At which pressure does the density of GaSe (R3m) reach 5.390 g/cm³, within 0.030 g/cm³? This was determined with rev-vdW-DF2 calculations in Quantum ESPRESSO 7.5. Only the settings 0, 1.5, 3 and 4.5 GPa were accessible in the calculations.

Starting at 0 GPa, the calculation yields 4.963 g/cm³.
So far the result is too low, and pressure raises the density. The search therefore moves to 1.5 GPa, where the value is 5.200 g/cm³.
The linear estimate based on the last two runs is about 2.7 GPa. Running at the nearest available setting, 3 GPa, yields 5.379 g/cm³.
Since this is within the tolerance, no further runs are needed, and the search is complete after three runs.

The table below collects every run from the preceding text, in the order of execution.

| pressure (GPa) | density (g/cm³) |
|---|---|
| 0 | 4.963 |
| 1.5 | 5.200 |
| 3 | 5.379 |